### The biaxial strain in the (100) plane at which Sr2CdFeO4 (I4/mmm) reaches a target maximum atomic spin moment

We determine the biaxial strain in the (100) plane at which Sr2CdFeO4 (I4/mmm) has a maximum atomic spin moment of 2.76 μB. The tolerance is 0.01 μB. Calculations use PBEsol as implemented in SIESTA 5.4.2. Calculations are available only at -2.4, -1.6, -0.8 and 0 %.

Our first run uses -0.8 % and returns 2.73 μB.

The first value is too low. To learn which way to move, we run at -1.6 %. This gives 2.70 μB.

We draw a straight line through the last two results. It reaches the target at about 0.00 %. At 0 %, the nearest option, we obtain 2.77 μB.

It matches 2.76 μB within the tolerance. The search ends after three runs.